# Finding the pressure that gives MgCdHF3 (Cmcm) the wanted lattice parameter c

The aim is to find the pressure at which MgCdHF3 (Cmcm) reaches a lattice parameter c of 6.56 Å, to within 0.01 Å. We use PBEsol calculations, run in SIESTA. The settings we can compute are limited to 0, 3, 6, 9 and 12 GPa.

We start at 0 GPa, which gives 6.76 Å. With the value too high at this point, the physics helps: pressure usually shortens the lattice parameters. Following that, the next setting is 6 GPa, which gave 6.61 Å. Drawing a straight line through the last two results puts the target at about 8.0 GPa. We run at 9 GPa, the closest setting available, and get 6.56 Å. We have our answer: 9 GPa, with a result of 6.56 Å. That took three runs.